Problem: at which thickness of a film with (11-20) faces does the band gap of Na3Li3Sb2 (P3m1) reach 0.686 eV, within 0.008 eV? I answer this with PBE calculations in GPAW. Runs are only possible at 5.1, 7.6, 10.1 and 12.7 Å.

My first calculation is at 7.6 Å, and the result is 0.671 eV. This is too low, and one run does not tell me which way to go, so I try 5.1 Å. It gives 0.432 eV. That moved away from the target. I turn back and run at 10.1 Å, which gives 0.690 eV. With this I have met the target of 0.686 eV after three runs.